For CdTe (zinc blende), the question was which shear strain between [001] and [110] would bring the minimum direct gap to 2.289 eV, within 0.006 eV. Runs with MN15 in VASP 6.6.1 were made to settle it. Runs could be carried out only at 0, +1.5, +3 and +4.5 %, so the search was restricted to these settings.

Starting at +3 %, we found 2.331 eV. The value was too high. Since one run could not tell us the direction, we tried 0 % next and obtained 2.412 eV. The linear estimate from the last two runs was about +4.6 %. The closest setting available was +4.5 %, and it gave 2.287 eV. The result was close enough to 2.289 eV, within the tolerance, and the search stopped here.